The search covers 9 chlorine-doped crystals. Target: a change in volume per atom of 2.7 %, within 0.1 %. Each run is one MACE-MPA-0 calculation in MACE for one candidate. We already know the distance to the site's neighbours of every candidate from earlier calculations. Here they are.

```
candidate  crystal structure                      defect  mean distance to neighbours (Å)
AlInCu2O4               P2/m  Cl-doped, cell of 32 atoms                             2.53
CoPdO2                  R-3m  Cl-doped, cell of 28 atoms                             2.18
Mg3TeSeS                Imm2  Cl-doped, cell of 30 atoms                             2.85
Hf2CN                   C2/m  Cl-doped, cell of 32 atoms                             2.49
Zn3Al2S6                  R3  Cl-doped, cell of 33 atoms                             2.45
Mg3Te2S                 P3m1  Cl-doped, cell of 24 atoms                             2.80
Al2O3                    R-3  Cl-doped, cell of 40 atoms                             2.34
Ta4C3                    R3m  Cl-doped, cell of 28 atoms                             2.43
Ta3NbC4                P-6m2  Cl-doped, cell of 32 atoms                             2.46
```

Among chlorine-doped crystals, earlier results link distance to the site's neighbours and change in volume per atom: those with a larger distance to the site's neighbours mostly have a smaller change in volume per atom. This helps us pick.

The first candidate is Cl-doped Al2O3. Its change in volume per atom comes out at 3.8 %.

Above the target. Next candidate: Cl-doped Ta4C3, with a larger distance to the site's neighbours of 2.43 Å. Result: 3.0 %.

A straight line through the last two results puts the target at a distance to the site's neighbours of about 2.46 Å. Of the remaining candidates, Cl-doped Ta3NbC4 comes nearest (2.46 Å). It gives 2.7 %.

This is the crystal we wanted. It took three runs.